Finding a crystal with a given volume per atom among crystals of space group Cm that contain germanium

We look for a crystal among 10 crystals of space group Cm that contain germanium whose volume per atom is 21.23 Å³, to within 0.60 Å³. Candidates are calculated one by one with PBEsol in GPAW 26.7.0. The following table lists the known mean atomic mass of each candidate.

| candidate | mean atomic mass (u) |
|---|---|
| TaMo2Si5Ge | 65.1 |
| SiGe2Sn3 | 88.2 |
| Ge3Sn | 84.1 |
| SiGe2Pb | 95.1 |
| Tl2Ge2I3Br3 | 117.4 |
| Ge4SnC | 70.2 |
| WSiGe | 94.9 |
| ZrSi5Ge6 | 55.6 |
| In2Cd3GeO8 | 54.8 |
| Ge2BiSbTe2Se3 | 107.6 |

The choice is guided by what earlier results show for crystals of space group Cm that contain germanium: where the mean atomic mass is higher, the volume per atom is mostly larger as well. Starting with SiGe2Pb, we obtain 25.92 Å³. Since the result exceeds the target, the next choice is Ge3Sn, whose mean atomic mass of 84.1 u is lower. It yields 25.65 Å³. The result lies above the target, so the search moves to a lower mean atomic mass. Ge4SnC, at 70.2 u, gives 20.73 Å³. This crystal is the one the search was for. It took three runs to find it.